Among 12 crystals that contain hydrogen, we seek a minimum direct gap of 4.91 eV, within 0.20 eV. Each trial is one PBE+D3(BJ) calculation in CP2K. Each candidate's mean atomic mass is available from the start:

| candidate | structure | mean atomic mass (u) |
|---|---|---|
| NaMgHBr2 | P2/m | 41.62 |
| CsPH2O4 | P2_1 | 28.74 |
| LiAlH2CO5 | Imma | 12.79 |
| NaMgHI2 | P2/m | 60.42 |
| AlHO2 | Pmn2_1 | 15.00 |
| NaBH4O4 | P2_1/c | 10.18 |
| SrCaH4 | Pmn2_1 | 21.96 |
| AlH3O3 | P2_12_12_1 | 11.14 |
| Ba8As4H2O | I4/mmm | 94.42 |
| SrGaSnH | P3m1 | 69.27 |
| NaAlH4 | I4_1/a | 9.00 |
| BaCaH4 | Pmn2_1 | 30.24 |

Guide: in earlier results for crystals that contain hydrogen, the minimum direct gap is mostly smaller where the mean atomic mass is higher. Candidate 1 is BaCaH4, which gives 3.18 eV. This is too low, so a crystal with a lower mean atomic mass comes next: NaAlH4, with a mean atomic mass of 9.00 u. It gives 4.98 eV. The search ends at NaAlH4, which gives 4.98 eV, after two runs.